We need the strain along [0001] under uniaxial stress that brings the minimum direct gap of InAlN2 (P3m1) to 2.15 eV, within 0.01 eV. Runs are made with GLLB-SC in GPAW. Geometry relaxation was done with a different method, PBEsol, before these calculations. Results can be obtained only for -1, -0.5, 0, +0.5 and +1 %.

First run, at 0 %: 2.05 eV. Too low, and one point cannot show the trend. Second run at +0.5 %: 1.99 eV. The last two points, joined by a straight line, hit the target near -0.83 %. Next run: -1 %. Result: 2.15 eV. This is within the tolerance. The search ends after three runs.

Run log, in chronological order:

| strain (%) | minimum direct gap (eV) |
|---|---|
| 0 | 2.05 |
| 0.5 | 1.99 |
| -1 | 2.15 |